### Longitudinal speed of sound among crystals that contain chromium

The target is a longitudinal speed of sound of 7.730 km/s, within 0.080 km/s. The candidates are 8 crystals that contain chromium. They are calculated one after the other with HSE06 in the unnamed code. The mean nearest-neighbour distance of every candidate has been calculated before. These values appear in the table.

```
candidate	structure	mean nearest-neighbour distance (Å)
VCrNi8	P4/m	2.43
CrNi4	I4/m	2.42
TaCrN	P4/nmm	2.10
Cr2N	P-31m	1.89
Cr2Al	I4/mmm	2.43
V2CrFe	Heusler	2.47
CrMoP2	P-6m2	2.35
CrMoP2	P-3m1	2.34
```

For crystals that contain chromium, mean nearest-neighbour distance and longitudinal speed of sound mostly move in opposite directions in earlier results. A larger mean nearest-neighbour distance thus points to a lower longitudinal speed of sound. This rule is limited to crystals that contain chromium.

For the first candidate, Cr2Al, the longitudinal speed of sound is 8.055 km/s. This is too high. The next candidate should have a larger mean nearest-neighbour distance. V2CrFe, at 2.47 Å, gives 7.750 km/s. Its result lies within the tolerance of the target value, 7.730 km/s. This crystal is the one sought.